Searching crystals of three elements for a chosen volume per atom

We search 13 crystals of three elements for a volume per atom of 16.0 Å³, within 1.0 Å³, calculating one candidate at a time with SevenNet-l3i5+D3(BJ) in SevenNet 0.13.0.

Below we list the mean atomic mass of the candidates, known beforehand.

```
candidate         mean atomic mass (u)
Sn3Se2S4 (C2/m)                   71.4
Sb2TeSe2 (R-3m)                  105.8
LiNbO3 (R-3c)                     29.6
SnSiO4 (F222)                     35.1
Cu5Cl4F (I4/mmm)                  47.9
AlInBi2 (P-4m2)                  139.9
ZnCdSe2 (R3m)                     83.9
Sc3InN4 (P2_1/m)                  38.2
Sr2I3Br (P3m1)                   106.0
NbPO5 (P4/nmm)                    29.1
Al5GaN6 (P31m)                    24.1
Sn3SeS5 (P3m1)                    66.2
TiSiO4 (Cmmm)                     23.3
```

Among crystals of three elements, a higher mean atomic mass mostly goes with a larger volume per atom, according to earlier results. This guides our next pick. We begin the search with Sc3InN4 and obtain 11.6 Å³. The value is too low. Next comes Cu5Cl4F, whose mean atomic mass of 47.9 u is higher, and it gives 16.0 Å³. The result lies within the tolerance of the target, which makes this the crystal we seek.